Using PBEsol in CP2K 2026.2, we searched for the biaxial strain in the (100) plane at which the density of Ca2ZnGe3H2 (Pm) came to 4.388 g/cm³, within 0.007 g/cm³. For this question, the available settings were -0.8, 0, +0.8 and +1.6 %, and each run used one of these values.

The first run, at 0 %, gave 4.344 g/cm³.

At this point the value was too low. From physics, stretching a crystal usually lowers its density. Following this, -0.8 % was run next and gave 4.390 g/cm³.

This was within the tolerance of the target, so the search ended.

By interpolating between the runs, I estimated that exactly 4.388 g/cm³ would be reached at about -0.765 %.